# Finding a set elastic constant C44 among crystals that contain potassium

Task: among 8 crystals that contain potassium, find one with an elastic constant C44 of 6.3 GPa, within 0.4 GPa. Method: PBE+D3(BJ). Program: SIESTA 5.4.2. One candidate per run. Known values of formation energy from earlier calculations are given in the table for each candidate.

| candidate | structure | formation energy (eV/atom) |
|---|---|---|
| KSr2AsBr2 | P-6m2 | −1.84 |
| KCl | rock salt | −2.29 |
| KAgSiF6 | F-43m | −2.64 |
| KAgSnF6 | F-43m | −2.26 |
| K2MgH2F2 | I4/mmm | −1.84 |
| KAgGeF6 | F-43m | −2.25 |
| KSr2AsCl2 | P-6m2 | −1.93 |
| KPb2PCl2 | P-6m2 | −1.08 |

For crystals that contain potassium, earlier results link formation energy and elastic constant C44. A higher formation energy mostly comes with a higher elastic constant C44. The choice below follows this.

The search starts with KSr2AsBr2. Result: 14.1 GPa.

The result is too high. Next is a crystal with a lower formation energy: KCl, with −2.29 eV/atom. It gives 6.4 GPa.

It meets the target of 6.3 GPa within the tolerance. The search stops after two runs.